The biaxial strain in the (100) plane at which the density of FeCu2SnS4 (Fmm2) reaches 4.707 g/cm³, within 0.010 g/cm³, is sought here by calculations with LDA in VASP. The settings considered here are restricted to 0, +1.5, +3 and +4.5 %.

The search is begun at 0 %, where 4.851 g/cm³ is found. It is known that stretching a crystal usually lowers its density. With the current value too high, the calculation was therefore repeated at +1.5 %, which yielded 4.778 g/cm³. A linear estimate from the last two runs places the target near +3.0 %. The closest setting available is +3 %, and it yields 4.710 g/cm³. The target is thus reached within the tolerance, and the search was completed after three runs.